Using VASP at the PBEsol level, we searched for the strain along [010] under uniaxial stress giving Hf2WMoN4 (C2/m) a volume per atom of 10.73 Å³, within 0.01 Å³. We can carry out calculations at -1.2, 0, +1.2 and +2.4 %, and at no other settings.

The first run, at 0 %, gives 10.68 Å³.

The current value is too low. As stretching a crystal usually gives it more volume, +1.2 % is the sensible next step, and it gives 10.74 Å³.

That is close enough: 10.74 Å³ at +1.2 %, against a target of 10.73 Å³.